For PtSnSe4 (P2/m), the biaxial strain in the (100) plane giving a band gap of 0.51 eV, within 0.01 eV, is located through r2SCAN+D3(BJ) calculations in VASP 6.6.1. The answer must come from runs at -0.5, 0, +0.5 and +1 %, since these are the only settings that can be computed.

The first run, at +0.5 %, gives 0.44 eV.

Below target, direction unknown. Next run at +1 %: 0.38 eV.

A straight line through the last two runs reaches the target near -0.08 %. The nearest available setting, 0 %, gives 0.51 eV.

This is close enough to 0.51 eV. The search is complete.